### Worked example: the biaxial strain in the (001) plane at which InP (zinc blende) reaches a given band gap

For InP (zinc blende) we seek the biaxial strain in the (001) plane that brings its band gap to 1.267 eV, allowing a tolerance of 0.006 eV. The calculations are run with mBJ in VASP. The crystal structures had been relaxed beforehand with PBE. The settings at which a run can be made are -0.5, 0, +0.5 and +1 %, and none besides.

We begin at 0 % and obtain 1.387 eV. We are above the target, but with only one point we cannot say which way to move. A run at -0.5 % gives 1.397 eV. This was a step in the wrong direction. A run at +0.5 %, on the other side, returns 1.327 eV. The straight line through the last pair of points crosses the target at about +1.36 %, so the next run is at +1 %, the nearest setting. It yields 1.268 eV. This lies within the tolerance, so we are finished after four runs.